Among 8 crystals that contain silver, one with a band gap of 0.591 eV (tolerance 0.070 eV) is sought. Each candidate is calculated separately, HLE17 in VASP 6.6.1. All geometries come from a prior relaxation with r2SCAN.

Each candidate's mean atomic mass is known in advance, as follows:

| candidate | mean atomic mass (u) |
|---|---|
| ZnGaAgSe3 (Cm) | 80.0 |
| Cu5Ag3 (P2/m) | 80.2 |
| Mg2GaAgSe4 (I-42m) | 67.8 |
| In4AgAu3O8 (Imm2) | 80.4 |
| AlAgS2 (I-42d) | 49.7 |
| AlAgO2 (P6_3/mmc) | 41.7 |
| ZnCuAgSnS4 (I-4) | 60.5 |
| CdAg2SnSe4 (I-42m) | 95.3 |

The choice of candidates follows a trend seen earlier for crystals that contain silver. Those with a higher mean atomic mass mostly have a smaller band gap.

The first candidate is AlAgS2. Its band gap comes out as 3.145 eV. Above target. Next is CdAg2SnSe4, with a higher mean atomic mass of 95.3 u: 0.548 eV. This crystal matches the target within the tolerance, which ends the search after two runs.